Out of 9 crystals that contain scandium, we want one whose Debye temperature comes to 395 K, with a tolerance of 10 K. The Debye temperature is computed with SevenNet-0 in SevenNet, one candidate after another. The table below lists the volume per atom of each candidate, taken from earlier calculations.

```
candidate   structure  volume per atom (Å³)
ScCu        CsCl type                17.245
Sc3Al2InN6         Cm                10.766
ScZn3InO6         R3m                12.898
ScIn3O6           R32                12.981
LuSc7Te           P-6                24.976
Sc2Al2GaP5       Imm2                22.919
Sc2Ge2Te5          Cm                29.738
Sc2Sn2O7         C2/m                14.925
YScSi2O7         C2/c                12.664
```

Among crystals that contain scandium, a larger volume per atom mostly goes with a lower Debye temperature, according to earlier results. That helps us decide which candidate to try.

The search begins with YScSi2O7. Its Debye temperature is 574 K. Since the result is too high, the next candidate should have a larger volume per atom. We take ScCu (17.245 Å³) and get 260 K. The last two results give a linear estimate of about 15.275 Å³ for the volume per atom. Of the crystals still left, Sc2Sn2O7 is closest at 14.925 Å³. Its result is 391 K. This crystal meets the target of 395 K within the tolerance, so we stop after three runs.